The question addressed here is which biaxial strain in the (0001) plane yields a band gap of 7.06 eV for BaHfSi3O9 (P-6c2), within 0.01 eV. It is answered by mBJ calculations in VASP. All calculations were performed on structures previously relaxed with r2SCAN. Only the settings -0.8, 0, +0.8 and +1.6 % could be sampled in the runs.

Starting at 0 %, the calculation yields 7.26 eV. A second run is required because the first value lies above the target and a single point does not indicate the direction. At -0.8 %, 7.33 eV is obtained.

A straight line through the last two results reaches the target at about +2.29 %. The nearest available setting, +1.6 %, gives 7.06 eV. The target value, 7.06 eV, is thus reached within the tolerance, and the search was stopped.